Determination of the share of Sn replaced by Hf at which SnSe2 (CdI2 type) attains a given lattice parameter c

Calculations with r2SCAN+D3(BJ) in the unnamed code are used to determine the share of Sn replaced by Hf at which the lattice parameter c of SnSe2 (CdI2 type) equals 6.2537 Å, within 0.0010 Å. The settings at which a calculation may be performed are restricted to 0, 5.56, 11.11 and 16.67 %.

The search is begun at 5.56 %, where 6.2354 Å is found.

As the result lies too low and one run gives no direction, a second calculation is carried out at 11.11 %. It yields 6.2475 Å.

As the previous step was correct in direction but short of the target, the next run is made at 16.67 %, giving 6.2533 Å.

The result agrees with the target within the tolerance, so the search is stopped after three runs.